We calculate the formation energy of 11 crystals that contain beryllium one by one with PBE+D3(BJ) in VASP until one reaches -2.46 eV/atom within 0.10 eV/atom. The candidates and their mean nearest-neighbour distances, known from earlier calculations, appear in the table.

```
candidate,structure,mean nearest-neighbour distance (Å)
Be2BiBr,P3m1,2.4269
BeSO4,F-43m,1.4863
Be2PI,P3m1,2.1783
ZnBe10CdO12,P1,1.6648
Li2Be2CS,P4mm,2.0388
BeSbSe3,R-3,2.4545
BeO,rock salt,1.8073
BeBr2,Ibam,2.1889
Li2Be2TeC,P4mm,2.1030
BeSnS2,Cm,2.1979
BeTe,rock salt,2.6378
```

Among crystals that contain beryllium, a larger mean nearest-neighbour distance mostly goes with a higher formation energy, according to earlier results. The search uses this to pick candidates.

1. For BeBr2, the first candidate, we get -1.18 eV/atom.
2. The last value lies above the target, so the next candidate needs a smaller mean nearest-neighbour distance. We choose BeO (1.8073 Å), which gives -2.35 eV/atom.
3. A linear estimate from the last two results suggests a mean nearest-neighbour distance of roughly 1.7714 Å. The closest remaining candidate is ZnBe10CdO12, with 1.6648 Å, whose calculation yielded -2.40 eV/atom.

After three runs, ZnBe10CdO12 gives -2.40 eV/atom and meets the target.